**A chosen elastic constant C13 sought among crystals of two elements**

Calculations with PET-OMat-S in UPET 0.3.1 were used to find, among 11 crystals of two elements, one whose elastic constant C13 is 145.1 GPa, within 6.0 GPa. One candidate was calculated at a time. From earlier calculations, the following values of volume per atom are available for the candidates:

```
candidate,structure,volume per atom (Å³)
Ta5C6,P6_3/mcm,11.97
Ta2Cu3,I4/mmm,14.41
Al2Fe,I4/mmm,12.75
SiO2,P4_2/mnm,8.05
VAg8,I4/mmm,17.68
Al2Pt,I4/mcm,16.39
NbN,WC type,11.11
Si11C,R3,18.33
LiMg2,P-3m1,21.74
BaMg4,I4/mmm,31.94
Sn3N4,P6_3/m,17.14
```

The candidates were chosen with the help of earlier results for crystals of two elements, in which a larger volume per atom mostly goes together with a lower elastic constant C13.

1. The first calculation was done for Si11C and gave an elastic constant C13 of 39.7 GPa.
2. Too low, so the search moved to a smaller volume per atom, choosing SiO2 at 8.05 Å³. It gave 179.1 GPa.
3. By a linear estimate through the last two results, the target lies at a volume per atom of about 10.56 Å³. Among the remaining candidates, NbN is closest, at 11.11 Å³, and gave 149.1 GPa.

The target of 145.1 GPa is met within the tolerance, so this crystal is the one that was sought.